Objective: find the biaxial strain in the (0001) plane at which the strain normal to the plane of HgCdSe2 (P3m1) reaches -0.8 % within 0.1 %. Each run is a PET-MAD-S 1.6 calculation in UPET 0.3.1. Runs are available only at the following settings: -1, -0.5, +0.5 and +1 %.

At -0.5 %, the calculated value is 0.5 %.
As a crystal that is stretched in a plane usually gets thinner across it, a value that is too high indicates on which side to continue. The next run uses +0.5 % and yields -0.4 %.
The last two results, joined by a straight line, put the target near +0.94 %. The run is made at +1 %, the closest available setting, and gives -0.8 %.
The search is terminated: the tolerance is satisfied after three runs.